### Search over share of Zn replaced by Cd for the density of MgZn2O3 (Cm)

The question was at which share of Zn replaced by Cd the density of MgZn2O3 (Cm) reached 5.06 g/cm³, within 0.04 g/cm³. It was answered with SevenNet-l3i5 calculations in SevenNet 0.13.0. Runs were available for 0, 25, 50, 75 and 100 %, and only for these.

The search began at 25 %, which gave 4.80 g/cm³. Too low so far. The direction could not be told from one run, so a run at 0 % was added, which gave 4.55 g/cm³. The straight line through the last two points crossed the target at about 51 %. At 50 %, the nearest setting, the result was 5.04 g/cm³. The result lay within the tolerance of the target, so no further runs were made.

The table below lists each run described above, in chronological order.

<table>
<tr><th>share replaced (%)</th><th>density (g/cm³)</th></tr>
<tr><td>25</td><td>4.80</td></tr>
<tr><td>0</td><td>4.55</td></tr>
<tr><td>50</td><td>5.04</td></tr>
</table>